**Locating a target Young's modulus among crystals that contain nickel**

To identify which of 10 crystals that contain nickel reaches a Young's modulus of 183.56 GPa, within 2.00 GPa, the candidates are calculated in turn with EAM in LAMMPS.

Earlier calculations give the following values of the volume per atom for the candidates.

```
candidate           volume per atom (Å³)
Fe2Ni9Pt (Cmmm)                    11.11
NiCu3 (Cu3Au type)                 11.61
CoNiCu (I4mm)                      11.27
Fe4Co3Ni (Im-3m)                   11.41
Co3NiCu2 (Cm)                      11.31
CoNiPdPt (Pm)                      12.86
Co3Ni4Cu (P2/m)                    11.10
Co2Ni4Pt3 (C2/m)                   11.94
FeNi4 (C2/m)                       10.64
Fe6CoNi2Pd2Pt (Cm)                 12.24
```

For crystals that contain nickel, a larger volume per atom has mostly been found together with a lower Young's modulus. The next candidate is chosen on this basis.

As the first candidate, FeNi4 is calculated, and its Young's modulus comes out as 262.42 GPa. Too high a value is obtained, so the search moves to a larger volume per atom. For Co2Ni4Pt3, with 11.94 Å³, the result is 157.88 GPa. Linear estimation from the last two results gives a volume per atom of about 11.62 Å³. The nearest remaining candidate, NiCu3 (11.61 Å³), is calculated and gives 158.91 GPa. As the value is too low, Fe2Ni9Pt is calculated next, its volume per atom being smaller at 11.11 Å³. The result is 191.45 GPa. With a straight line through the last two results, the target is placed at a volume per atom of about 11.23 Å³. Of the candidates left, CoNiCu is nearest, at 11.27 Å³, and the result is 184.61 GPa. The crystal sought is thus found after five runs.